# Searching crystals that contain selenium for a chosen formation energy

We have 13 crystals that contain selenium and want one whose formation energy is −0.261 eV/atom, plus or minus 0.040 eV/atom. One candidate at a time, we calculate it with PET-OMAD-S in UPET 0.3.1.

The table gives the mean atomic mass for each candidate, which we have already.

```
candidate       structure  mean atomic mass (u)
Zr2Ge2SeS            P4mm                  73.1
CsIn4Se3           P4/mmm                 103.6
Ge2BiSb3Te4Se4         Cm                 110.4
Nb2Se3             P2_1/m                  84.5
Ca4Te3Se            P-4m2                  77.8
Cd2HgSe3             P3m1                 110.4
ZnCd3Se2S2         I4/mmm                  78.1
GeSnTeSe             Amm2                  99.5
Zn6TeSe5               R3                  76.2
SiGeSe2S2              C2                  53.8
HgPbSe2             P-4m2                 141.4
Cd4Te2SeS              Pm                 102.0
PtTeSe              P-3m1                 133.9
```

So for crystals that contain selenium, the earlier results suggest a rule: when the mean atomic mass is higher, the formation energy is mostly higher too. We use that to pick candidates. Let's begin with Ge2BiSb3Te4Se4. Its formation energy is −0.095 eV/atom. Since that's too high, we look for a lower mean atomic mass. For GeSnTeSe the mean atomic mass is 99.5 u, and the result is −0.248 eV/atom. That is within the tolerance, so this crystal is the one we were looking for, found after two runs.